From 11 crystals that contain selenium, a crystal with a maximum zone-centre phonon frequency without LO shift of 194.65 cm⁻¹, within 10.00 cm⁻¹, is to be found. Candidates are calculated singly with SevenNet-l3i5 in SevenNet.

For each candidate, the volume per atom from previous calculations is shown in the table below.

\begin{tabular}{lrr}
\hline
candidate & structure & volume per atom (Å³) \\
\hline
ZnCd5Se5S & Pm & 28.14 \\
GaIn2Te2Se & P3m1 & 27.99 \\
Zn4PbTe2Se3 & R3m & 28.46 \\
MgCd2Se2S & I-4m2 & 27.71 \\
Zn5Hg2SeS6 & R3m & 22.49 \\
RbNaSe & half-Heusler & 36.45 \\
CaSeO4 & F-43m & 17.15 \\
SrCaCu2Se4 & P4/mmm & 23.18 \\
Sr2Cu2SeSF2 & P4mm & 17.91 \\
Ti2Se2O & P-6m2 & 17.66 \\
Cu3Se2S & P3m1 & 18.97 \\
\hline
\end{tabular}

Among crystals that contain selenium, a larger volume per atom has mostly been found together with a lower maximum zone-centre phonon frequency without LO shift in earlier calculations, and the search is guided accordingly.

1. ZnCd5Se5S is calculated first, giving 247.94 cm⁻¹.
2. This is too high, so a crystal with a larger volume per atom is taken next: Zn4PbTe2Se3, with 28.46 Å³. It gives 197.00 cm⁻¹.

This matches 194.65 cm⁻¹ within the tolerance, so the search is concluded with this crystal.